Here are 10 crystals that contain antimony. We want one whose band gap comes to 0.915 eV, within 0.100 eV. Candidates are calculated one after another with PBE0@PBE in GPAW. The geometries used here were relaxed in advance with r2SCAN. The following table lists the known mean atomic mass of each candidate:

```
candidate	structure	mean atomic mass (u)
LiSbO3	R-3	35
K3SbS4	I-43m	46
KNa2SbS4	I-42m	42
Rb2AgSbCl6	Fm-3m	61
AlIn2SbP2	Imm2	73
K5NaSb2	P3m1	58
Na3SbS4	I-43m	40
K2NbSbO6	Amm2	39
Al2Ga3Sb5	Imm2	87
Li2TlSb	Heusler	85
```

The choice of candidates draws on a trend seen in crystals that contain antimony. There, a higher mean atomic mass mostly goes with a smaller band gap.

First up is AlIn2SbP2, with a result of 1.598 eV.

That is too high, so the next candidate should have a higher mean atomic mass. The choice is Li2TlSb, whose mean atomic mass is 85 u. It gives 0.962 eV.

The result falls within the tolerance. This is the crystal the search set out to find.